Ta4WN4Cl4 (P3m1): the pressure required for a given lattice parameter c

Calculations with vdW-DF-cx in SIESTA were used to find the pressure at which Ta4WN4Cl4 (P3m1) has a lattice parameter c of 25.93 Å, within 0.10 Å. No runs can be made at settings other than 0, 2, 4 and 6 GPa.

First, a run at 4 GPa was made, giving 24.02 Å. Because the result so far was too low and pressure usually shortens the lattice parameters, 2 GPa was chosen next. It gave 25.08 Å.

From a straight line through the last two runs, the target is expected at about 0.4 GPa. The closest available setting is 0 GPa, and it gave 25.93 Å. This lies within the tolerance, and the search was stopped after three runs.